This search goes through 11 crystals that contain hafnium looking for a density of 8.08 g/cm³ (tolerance 0.20 g/cm³). Each candidate is calculated on its own, using PET-OMat-S in UPET 0.3.1.

We already have the mean atomic mass for all candidates, listed here:

```
candidate,structure,mean atomic mass (u)
HfSi4GeN8,I-4,33.97
ZrHf2SnO8,P1,57.91
Hf3Co4Ni2Si6,Fmmm,70.47
HfTi2N3,C2/c,52.71
HfTi2MoO8,P2,41.51
Hf3Si3N8,R3,52.27
NaHf2BiO6,I-42m,68.49
BaHfBiSb,R3m,161.64
Hf3Ni4Si,Pm,99.79
Hf2TiN3,I4/mmm,74.48
HfTiNb2C4,R3m,57.53
```

The choice is guided by earlier results for crystals that contain hafnium, where a higher mean atomic mass mostly came with a higher density.

First candidate: Hf3Si3N8, with a density of 7.33 g/cm³. Below target. Next is NaHf2BiO6, with a higher mean atomic mass (68.49 u). Result: 8.51 g/cm³. Drawing a straight line through the two latest points suggests a mean atomic mass near 62.58 u. So next is ZrHf2SnO8 (57.91 u): 8.04 g/cm³. So this crystal is the one the search was after. Done after three runs.